**Which share of Y replaced by Lu gives Y2Mg (R32) the wanted lattice parameter a?**

The aim is a lattice parameter a of 6.0107 Å for Y2Mg (R32), within 0.0090 Å, by changing the share of Y replaced by Lu. Each setting was calculated with PBE, using CP2K 2026.2. One thing to be aware of is that the setting cannot be varied freely. Runs are possible at 0, 25, 50, 75 and 100 % and at no other values.

A first run at 50 % gives 5.9573 Å.
That lies below the target, and from one run there is no way to know the right direction. So I checked 0 %, and it gives 6.0315 Å.
If the value changed linearly, the target would be reached near 14 %. So the next run is at 25 %, the nearest setting available, giving 5.9843 Å.
Neither 0 % nor 25 % gives a value within the tolerance, although the target of 6.0107 Å lies between their results and they are adjacent settings. The closest is 0 %, with 6.0315 Å. A linear estimate places the target at about 11 %.